**The biaxial strain in the (001) plane at which Si2GeSn (Pmm2) reaches a given maximum zone-centre phonon frequency without LO shift**

For Si2GeSn (Pmm2), the question is which biaxial strain in the (001) plane brings the maximum zone-centre phonon frequency without LO shift to 433 cm⁻¹, within 2 cm⁻¹. Runs with PBEsol in GPAW 26.7.0 settle it. Only a discrete set of settings can be examined here, namely 0, +1.5, +3 and +4.5 %.

Starting at 0 %, we find 447 cm⁻¹. The first run used a setting at one end of the available range, and its value came out too high. Only the settings on one side of it therefore remain, and the next is +3 %, which gives 419 cm⁻¹. By a linear estimate from the two latest runs the target lies at about +1.5 %, so the next run is made at +1.5 %, the nearest setting available. It gives 433 cm⁻¹. With this result inside the tolerance, the search is complete. It took three runs.

All runs discussed so far are collected in the following table, in the order in which they were carried out.

```
strain (%)  max. phonon at Γ, no LO shift (cm⁻¹)
0                                            447
3                                            419
1.5                                          433
```